At which strain along [010] under uniaxial stress does the density of VAlAs2I2 (Cm) come to 5.35 g/cm³, within 0.01 g/cm³? This is answered with calculations in VASP 6.6.1, using PBE+D3(BJ). The only settings that can be computed are -4.5, -3, -1.5 and 0 %.

We begin with a run at -1.5 %. This gives 5.19 g/cm³. At this point the value is too low. The relevant fact is that stretching a crystal usually lowers its density. This points to -4.5 % as the next setting. The run gives 5.36 g/cm³.

This value is close enough to 5.35 g/cm³. The search ends after two runs. By interpolation, the setting for exactly 5.35 g/cm³ is about -4.32 %.